Determination of the pressure yielding a specified density for ZrTiSi2 (Pmmm)

The question is at which pressure the density of ZrTiSi2 (Pmmm) comes to 5.314 g/cm³, within 0.030 g/cm³. It was answered by calculations with optB88-vdW using CP2K. The settings available for the runs are limited to 0, 4, 8, 12 and 16 GPa.

At 0 GPa, the first calculation yielded 4.852 g/cm³. Because pressure raises the density, a value that is too low indicates on which side the next setting should lie. Accordingly, 8 GPa was tried, with a result of 5.187 g/cm³. By a linear estimate, the target is reached at about 11.0 GPa. The run at the nearest setting, 12 GPa, yielded 5.326 g/cm³. As this falls within the tolerance, no further settings were examined.